# The effective electron mass of crystals that contain niobium and the choice of a suitable crystal

Among 12 crystals that contain niobium, one is sought whose effective electron mass equals 0.4 mₑ within 0.1 mₑ. The candidates are calculated one after the other with PBEsol in the unnamed plane-wave code. The minimum direct gap of each candidate is known from earlier calculations and is listed below.

| candidate | structure | minimum direct gap (eV) |
|---|---|---|
| LiNbS3 | R3c | 0.7 |
| Li7NbO6 | R3 | 4.1 |
| TaNbP2O10 | Pm | 2.0 |
| Cs3NbO8 | I-42m | 3.0 |
| Li2NbSbO6 | R-3 | 3.3 |
| NaLiTaNbO6 | R3 | 3.2 |
| NaNbS3 | R3c | 0.8 |
| Li4TaNb2BiO12 | R3 | 2.1 |
| RbLiTaNbO6 | R3m | 2.6 |
| Ta2NbVO10 | Pmm2 | 1.6 |
| NbGaCl6 | R-3 | 1.0 |
| NbGaO4 | P2/c | 3.2 |

The choice is guided by earlier results for crystals that contain niobium: where the minimum direct gap is larger, the effective electron mass is mostly larger as well. The first crystal calculated is Cs3NbO8, with a result of 1.7 mₑ. The result lies above the target. The next choice is therefore NbGaCl6, whose minimum direct gap of 1.0 eV is smaller. Its result is 0.6 mₑ. The value is too high. Taking LiNbS3 next, whose minimum direct gap is 0.7 eV and thus smaller, gives 0.4 mₑ. The search is thus complete: this crystal meets the requirement within the tolerance.